At what share of Sn replaced by Zr does the mean nearest-neighbour distance of SnO2 (rutile) reach 2.1039 Å, within 0.0020 Å? This is determined by calculations with MACE-MPA-0 in MACE. Only the settings 0, 25, 50, 75 and 100 % are available for runs.

A first run is made at 100 %. It gives 2.1301 Å.

The first value, obtained at the extreme setting, exceeds the target. Only one side is left open, and the next run, with 75 %, gives 2.1126 Å.

Moving in the same direction, the next run is made at 50 %, since the last step fell short. The result is 2.1035 Å.

This value meets the tolerance, and no further runs are needed.